The task was to set the biaxial strain in the (001) plane so that K2Zn6O7 (P4_2/mnm) had a minimum direct gap of 1.446 eV, within 0.005 eV. Calculations with r2SCAN in GPAW 26.7.0 answered it. We could run the calculations at -2.4, -1.6, -0.8 and 0 % and at no other settings.

The first run was at 0 %. It gave 1.387 eV. The first run sat at the edge of the available settings, and its value came out too low. That left one side to search. -1.6 % came next and gave 1.445 eV. The result was close enough to the target of 1.446 eV. The search ended after two runs.